At what shear strain between [010] and [001] does the mean nearest-neighbour distance of Ni3Cu3Sn2 (Pmm2) come to 2.591 Å, within 0.001 Å? Calculations with PBE in VASP will settle this. We should keep in mind that runs can only be made at the following settings: 0, +1.5, +3 and +4.5 %.

The first run, at +1.5 %, gives 2.608 Å.

We are too high, but one run does not show which direction lowers the value. A second run at 0 % gives 2.614 Å.

If we draw a straight line through the last two points, it meets the target near +5.8 %. We take +4.5 %, the closest setting we have, and obtain 2.591 Å.

This is within the tolerance, and the search is complete after three runs.